# Selecting one of the crystals of space group P2/m by its mean nearest-neighbour distance

This section looks for a mean nearest-neighbour distance of 2.16 Å among 14 crystals of space group P2/m, with a tolerance of 0.04 Å. Calculations use MACE-MPA-0 in MACE and are done one by one.

For each candidate, the mean atomic mass is known in advance. The values are:

| candidate | mean atomic mass (u) |
|---|---|
| Al2CuRh | 55 |
| SrTaZn4Sb4 | 102 |
| Al2Co | 38 |
| Cu4SiSnO8 | 38 |
| Ti3Nb5N8 | 45 |
| AgAu2Pt | 174 |
| AgAuPt2 | 174 |
| RhIr3O8 | 67 |
| ZnNi2PdSb4 | 97 |
| NaLaZrTiO6 | 40 |
| ZnCdPb6Se8 | 128 |
| Ni5Pd3 | 77 |
| Si3Ge | 39 |
| ZrSi3O8 | 25 |

The choice is guided by earlier results for crystals of space group P2/m. In these, the mean nearest-neighbour distance is mostly larger where the mean atomic mass is higher. The search begins with AgAuPt2. The calculated mean nearest-neighbour distance is 2.81 Å. The result exceeds the target. We move to Ni5Pd3, with a lower mean atomic mass of 77 u, and get 2.56 Å. The value is above the target, so we pick a lower mean atomic mass. ZrSi3O8 has 25 u and gives 1.83 Å. A straight line through the last two results puts the target at a mean atomic mass of about 49 u. Of those left, Ti3Nb5N8 is nearest, with 45 u. It gives 2.14 Å. This meets the target of 2.16 Å. The search ends here.